**Finding the share of Cu replaced by Au that gives YCu (CsCl type) a target Grüneisen parameter**

Using VASP with PBEsol, we search for the share of Cu replaced by Au at which YCu (CsCl type) has a Grüneisen parameter of 1.759, to within 0.030. Runs can be done at 0, 33.3, 66.7 and 100 %, but not at any setting in between or beyond.

The search begins at 100 %, with a result of 2.100. The value from the first run, taken at one end of the settings, is too high. Settings on one side are all that is left to try. Next comes 66.7 %, giving 1.752. This result is close enough, so no further runs are needed. Interpolation between the runs places exactly 1.759 at about 67.4 %.